This search determines the share of W replaced by Mo that gives W3Si5Ge (Cm) a bulk modulus of 210 GPa within 1 GPa. Each run is a PET-OMAD-S calculation in UPET. No runs can be made at settings other than 0, 33.3, 66.7 and 100 %.

A first run at 66.7 % yields 201 GPa. Since the result is too low and the direction of change is unknown from one point, a run at 0 % is added. It yields 210 GPa. The value falls inside the tolerance, which ends the search.